The aim is the uniaxial strain along x that brings the pressure of MoTe2 (P6_3/mmc) to −1.6 GPa, within 0.1 GPa. Calculations with PBE+D3(BJ) in the unnamed code answer this. Runs exist for +0.6, +1.2, +1.8, +2.4 and +3 % and for no other setting.

The first run, at +0.6 %, gives −0.3 GPa. The result is too high. It is known that stretching a crystal lowers the pressure in it, which points to +1.2 %. The run at +1.2 % gives −0.7 GPa.

A straight line through the last two runs reaches the target at about +2.55 %. The nearest available setting, +2.4 %, gives −1.3 GPa. A linear estimate from the last two runs puts the target at about +3.00 %. The nearest setting available is +3 %, which gives −1.6 GPa. The target of −1.6 GPa is thus met within tolerance, after four runs.